Which of 12 crystals of space group P6_3mc that contain nitrogen has a band gap of 4.9 eV, to within 0.2 eV? The band gap is obtained candidate by candidate from r2SCAN calculations in VASP 6.6.1. Earlier calculations give the formation energy of each candidate, as listed in the following table.

<table>
<tr><th>candidate</th><th>formation energy (eV/atom)</th></tr>
<tr><td>CrN</td><td>−0.5107</td></tr>
<tr><td>CuCNO</td><td>−0.1910</td></tr>
<tr><td>Sc2BN3</td><td>−1.1504</td></tr>
<tr><td>AlGa2N3</td><td>−1.0085</td></tr>
<tr><td>Al2BN3</td><td>−1.2748</td></tr>
<tr><td>CuTeCN</td><td>0.2992</td></tr>
<tr><td>NaSnN</td><td>−0.2122</td></tr>
<tr><td>VRuCN</td><td>−0.1897</td></tr>
<tr><td>AlB3N4</td><td>−1.2059</td></tr>
<tr><td>RuWCN</td><td>0.2236</td></tr>
<tr><td>LiSnN</td><td>−0.2968</td></tr>
<tr><td>CrRuCN</td><td>0.1869</td></tr>
</table>

Earlier results for crystals of space group P6_3mc that contain nitrogen show that those with a higher formation energy mostly have a smaller band gap. This trend guides the choice of candidates.

The initial calculation, for AlGa2N3, yields 3.0 eV. As the result falls short of the target, the next candidate has a lower formation energy. This is Al2BN3, at −1.2748 eV/atom, which gives 5.0 eV. The result matches the target of 4.9 eV within the tolerance, so this is the crystal that was looked for.